Search among crystals that contain lithium for a target effective hole mass

The task is to find, among 9 crystals that contain lithium, one with an effective hole mass of 1.945 mₑ within 0.060 mₑ. The effective hole mass is calculated with PBEsol in Quantum ESPRESSO, candidate by candidate.

Earlier calculations have already provided the band gap of every candidate:

\begin{tabular}{lrr}
\hline
candidate & structure & band gap (eV) \\
\hline
Cs2LiAlH6 & Fm-3m & 2.1 \\
Li3N & P6\_3/mmc & 1.2 \\
SrLi2TaNbO7 & P4/nmm & 1.6 \\
CaLiBr3 & cubic perovskite & 3.0 \\
Li4GeO4 & Cmcm & 4.2 \\
NaLiLa2Sn4O12 & Pm & 2.3 \\
Li2P2C & I4/mmm & 0.9 \\
Li12WMoN8 & P-4m2 & 2.9 \\
BaSrLi2P2 & Imm2 & 1.0 \\
\hline
\end{tabular}

Among crystals that contain lithium, a larger band gap has mostly gone with a larger effective hole mass in earlier results, and the choice follows this.

1. The first calculation, for BaSrLi2P2, gives 0.255 mₑ.
2. Too low. We move to a larger band gap and take CaLiBr3 (3.0 eV), which gives 1.338 mₑ.
3. Linear estimate from the last two results: band gap about 4.1 eV. Nearest remaining: Li4GeO4, with 4.2 eV, giving 1.905 mₑ.

This crystal fits the target within tolerance, so the search stops here.